Using r2SCAN in the unnamed code, the mean nearest-neighbour distance of 12 crystals of space group I4/mmm is calculated one candidate at a time until one lies within 0.030 Å of 2.634 Å.

The following table lists the mean atomic mass of each candidate, which is already available.

| candidate | mean atomic mass (u) |
|---|---|
| Nb2Si2C3 | 39.7 |
| Zr3GeO8 | 39.5 |
| Ta3NbC2N2 | 86.0 |
| Ta2NbC3 | 81.8 |
| NbGe2 | 79.4 |
| CaCu2Ge2 | 62.5 |
| CoPt2 | 149.7 |
| Ni4CuSn2Sb | 82.2 |
| LiAu2P2 | 92.6 |
| Ta3Nb2 | 145.7 |
| CoNi3Si8 | 38.3 |
| LaRh2Ge2 | 98.0 |

For crystals of space group I4/mmm, earlier results indicate that the mean nearest-neighbour distance is mostly larger where the mean atomic mass is higher. The choice of candidates follows this.

For the first candidate, LiAu2P2, the mean nearest-neighbour distance comes out as 2.520 Å. The value is too low, so we turn to LaRh2Ge2, whose mean atomic mass is higher at 98.0 u. Its result is 2.622 Å. This crystal meets the target of 2.634 Å within the tolerance, and the search stops.